# Co3Ni4Cu3 (P3m1): finding the biaxial strain in the (0001) plane that gives a chosen maximum atomic spin moment

The question here is at which biaxial strain in the (0001) plane the maximum atomic spin moment of Co3Ni4Cu3 (P3m1) reaches 1.774 μB, within 0.004 μB. We answer it with PBEsol calculations in the unnamed plane-wave code. Only the settings -2, -1, 0, +1 and +2 % were available for the runs.

The first run, at 0 %, gives 1.758 μB.

The first value is too low. A run at +1 % is needed to establish the direction, and it gives 1.771 μB.

Since this matches the target of 1.774 μB within the tolerance, no further runs are needed.